## Finding the share of In replaced by Al at which In4AsP3 (I2_12_12_1) reaches a wanted formation energy

We look for the share of In replaced by Al at which In4AsP3 (I2_12_12_1) has a formation energy of −0.585 eV/atom (to within 0.020 eV/atom), using PBE in the unnamed plane-wave code. Runs can be performed at 0, 12.5, 62.5, 87.5 and 100 %, but not at any intermediate setting.

Our first run is at 62.5 % and gives −0.448 eV/atom. Too high so far. To see which way to move, we add a run at 0 %, giving −0.239 eV/atom. We reverse direction and run at 87.5 %, obtaining −0.545 eV/atom. A straight line through the last two runs reaches the target at about 99 %. The nearest available setting, 100 %, gives −0.597 eV/atom. That result meets the target of −0.585 eV/atom within the tolerance, and we stop after four runs.